## Solution: choosing the pressure that gives HfTaNb2N4 (P2/m) its wanted lattice parameter a

Sought is the pressure that brings the lattice parameter a of HfTaNb2N4 (P2/m) to 5.3487 Å, to within 0.0020 Å, as calculated with PET-OMAD-S in UPET. At settings other than 0, 2.5, 5, 7.5 and 10 GPa, no runs are possible.

Run one is made at 0 GPa and gives 5.3972 Å. Next step: 5 GPa, chosen because the value is too high and pressure usually shortens the lattice parameters. This run gives 5.3710 Å. The straight line through the last two points meets the target near 9.3 GPa. Next, then, is 10 GPa, with 5.3478 Å. The search therefore ends here, after three runs, with a result close enough to 5.3487 Å.